Among 12 films that contain selenium, find one with an electron affinity of 2.51 eV to within 0.06 eV. Each candidate needs its own PBEsol+D3(BJ) calculation in GPAW 26.7.0. Structural relaxation was done first, with PBEsol, not with the method used for the values here. We start from known values. Earlier calculations give the band gap listed here for each candidate.

| candidate | crystal structure | film | band gap (eV) |
|---|---|---|---|
| SnSeS(110) | – | 8 Å, S at the surface | 0.7 |
| TlAgSe2(11-20) | R3m | 6.5 Å | 0.2 |
| ZnCdSeS(11-20) | R3m | 8.1 Å | 1.7 |
| Sn3TeSe3S2(110) | – | 8 Å, Te at the surface | 0.4 |
| InAgSe2(100) | P4/nmm | 7.9 Å | 0.2 |
| ZnBe3Cd2Te3Se3(10-10) | P31m | 12.2 Å | 1.8 |
| LiInSe2(110) | I-42d | 8.4 Å | 1.9 |
| Be3Te2Se(110) | – | 12 Å, Se at the surface | 2.7 |
| MgZn2SeS2(11-20) | P3m1 | 7.8 Å | 2.5 |
| MgCdSe2(110) | Pmn2_1 | 7.6 Å | 1.0 |
| ZnCd2SeS2(100) | Imm2 | 8.1 Å | 1.7 |
| Cd2As2SeO6(110) | – | 11 Å, Se at the surface | 1.6 |

Earlier results for films that contain selenium show a pattern. Those with a larger band gap mostly have a smaller electron affinity. This guides our choice.

First up is ZnCd2SeS2(100), with a result of 4.20 eV.

The result is above the target. We move to Be3Te2Se(110), with a larger band gap of 2.7 eV. Its result is 2.54 eV.

That is the crystal we wanted. It took two runs.